**Determination of the biaxial strain in the (110) plane at which AgGaS2 (I-42d) reaches a target minimum direct gap**

Objective: find the biaxial strain in the (110) plane at which the minimum direct gap of AgGaS2 (I-42d) reaches 2.34 eV within 0.01 eV. Each run is an HSE06 calculation in VASP. Runs are available only at the following settings: -1.6, -0.8, 0, +0.8 and +1.6 %.

At -0.8 %, the calculated value is 2.30 eV. The value is too low, and the direction of change is not yet known. A second run at +0.8 % gives 2.24 eV. A straight line through the two most recent results crosses the target at approximately -1.87 %. Calculated at -1.6 %: 2.33 eV. This meets the target within the tolerance, which concludes the search.

The following table lists the runs above in the order in which they were made.

```
strain (%)  minimum direct gap (eV)
-0.8                           2.30
0.8                            2.24
-1.6                           2.33
```